## Crystals of the WC type: finding a crystal by its minimum optical phonon frequency

Here the target is a minimum optical phonon frequency of 558.3 cm⁻¹, within 20.0 cm⁻¹. There are 10 crystals of the WC type to choose from. We work through them one at a time with PET-OMat-S in UPET 0.3.1.

Below is the mean nearest-neighbour distance for each candidate. These values come from earlier calculations.

| candidate | mean nearest-neighbour distance (Å) |
|---|---|
| VN | 2.06 |
| TaN | 2.24 |
| WN | 2.21 |
| AlNi | 2.48 |
| TaP | 2.54 |
| MoC | 2.20 |
| NbN | 2.25 |
| CoPt | 2.64 |
| WP | 2.47 |
| TiCu | 2.71 |

We use a rule from earlier results for crystals of the WC type. A larger mean nearest-neighbour distance usually comes with a lower minimum optical phonon frequency. This guides the choice. We begin with TaN. It gives 501.4 cm⁻¹. That is too low. So we pick a crystal with a smaller mean nearest-neighbour distance: MoC, whose mean nearest-neighbour distance is 2.20 Å. It gives 547.0 cm⁻¹. The search ends here. This crystal is the one.